This search looked for the strain along [001] under uniaxial stress at which SrTiO3 (cubic perovskite) had a minimum optical phonon frequency of 160.82 cm⁻¹, within 0.40 cm⁻¹. All runs used rigid-ion Morse in LAMMPS. Calculations were possible only at 0, +1, +2 and +3 %, so the search was restricted to these settings.

A first run was made at 0 %. It gave 169.30 cm⁻¹.
The opening run sat at one end of the range of settings, and its result was too high. That left settings on one side only, and the run at +2 % that followed gave 164.21 cm⁻¹.
A straight line through the last two runs reached the target at about +3.3 %. The nearest available setting was +3 %, which gave 161.05 cm⁻¹.
With this result inside the tolerance, the search was complete after three runs.